### Determination of the biaxial strain in its plane yielding a specified band gap for YCl3 (single layer)

Calculations with PBE in GPAW 26.7.0 were used to find the biaxial strain in its plane at which YCl3 (single layer) attains a band gap of 5.06 eV, within 0.01 eV. No settings other than -1.5, -0.75, 0, +0.75 and +1.5 % can be used in the calculations.

The calculation at +0.75 %, the first of the series, gave 5.14 eV.

The result exceeds the target. Since one run cannot indicate the direction, a further run was made at -0.75 %, which yielded 5.06 eV.

The target of 5.06 eV was thus met within the tolerance, and no further runs were made.